The task is to find, among 8 crystals with the rock-salt structure, a crystal with a maximum zone-centre phonon frequency without LO shift of 506.2 cm⁻¹, give or take 10.0 cm⁻¹. Calculations with PW91, carried out in Quantum ESPRESSO 7.5, are made for one candidate after another. For each candidate, the mean atomic mass is known in advance, as shown in the following table.

```
candidate  mean atomic mass (u)
YAs                       81.91
InN                       64.41
YP                        59.94
TiN                       30.94
ScN                       29.48
YSb                      105.33
KCl                       37.27
TiC                       29.94
```

In earlier results for crystals with the rock-salt structure, a higher mean atomic mass has mostly been accompanied by a lower maximum zone-centre phonon frequency without LO shift. We use this trend to decide which of the candidates to examine.

Our first calculation is for InN, and it returns a maximum zone-centre phonon frequency without LO shift of 247.2 cm⁻¹.

Being below the target, the result points toward a lower mean atomic mass, so we calculate TiC (29.94 u) and find 509.1 cm⁻¹.

TiC meets the target with 509.1 cm⁻¹, after two runs in all.